The task is to find the share of Zn replaced by Mg at which the volume per atom of Zn3CdSeS3 (R3m) reaches 23.051 Å³, to within 0.100 Å³. Calculations with r2SCAN+rVV10 in VASP are used to answer it. Calculations can only be run at the following settings: 0, 33.3, 66.7 and 100 %.

At 33.3 % the result is 22.239 Å³. Too low, and the direction is not yet known, so a second point was taken at 0 %, giving 21.457 Å³. A straight line through the last two runs reaches the target at about 68 %. The nearest available setting is 66.7 %, which gives 23.056 Å³. The result is within tolerance of the target of 23.051 Å³, and the search closes here.